The task was to find, among 9 crystals of two elements, one whose effective hole mass was 0.54 mₑ within 0.04 mₑ. Candidates were calculated one at a time with LDA in Elk. All structures had first been relaxed with PBE. The band gap of each candidate was known from earlier calculations:

```
candidate     structure  band gap (eV)
RbBr          rock salt            3.8
Li2O       antifluorite            4.8
SiC         zinc blende            1.3
Li2Te      antifluorite            2.4
SnC7              P-43m            1.4
Li2Se      antifluorite            2.8
Li2S       antifluorite            3.2
CdS         zinc blende            0.8
KBr           rock salt            3.9
```

Earlier results for crystals of two elements showed that those with a larger band gap mostly had a larger effective hole mass, and this guided the choice.

For the first candidate, SnC7, the effective hole mass came out as 0.37 mₑ.

The result was below the target, so Li2Te came next, at a larger band gap of 2.4 eV. It gave 0.46 mₑ.

The linear estimate pointed to a band gap of about 3.3 eV. Among the remaining candidates, Li2S was nearest with 3.2 eV, and it gave 0.70 mₑ.

Following a straight line through the last two points to a band gap of about 2.7 eV, we chose Li2Se (2.8 eV). The result was 0.56 mₑ.

This crystal was the one sought, which ended the search.